Search over 8 films with (110) faces that contain tin for a surface energy of 1.485 J/m², within 0.050 J/m². Method: MACE-MPA-0+D3(BJ). Program: MACE 0.3.16. One candidate per run. Known mean nearest-neighbour distance, taken from earlier calculations, per candidate:

| candidate | crystal structure | film | mean nearest-neighbour distance (Å) |
|---|---|---|---|
| TiNiSn(110) | half-Heusler | 10.4 Å | 2.4961 |
| ZrSnS4(110) | Imma | 10.2 Å | 2.4958 |
| SnSiO4(110) | C222_1 | 15.3 Å | 1.6968 |
| ZrPdSn(110) | half-Heusler | 6.7 Å | 2.7092 |
| ScAuSn(110) | half-Heusler | 11.5 Å | 2.7712 |
| HfSnO4(110) | I4_1/amd | 9.6 Å | 1.9977 |
| GeSnO4(110) | I4_1md | 9.2 Å | 1.9051 |
| SnO2(110) | rutile | 10.1 Å | 2.0413 |

In earlier data on films with (110) faces that contain tin, candidates whose mean nearest-neighbour distance is larger mostly also have a surface energy that is higher. The next pick relies on this.

Starting with GeSnO4(110) gives a surface energy of 1.260 J/m². The result is below the target. SnO2(110) has a larger mean nearest-neighbour distance (2.0413 Å) and is tried next. It gives 1.444 J/m². This is the one that was looked for, with the target of 1.485 J/m² met.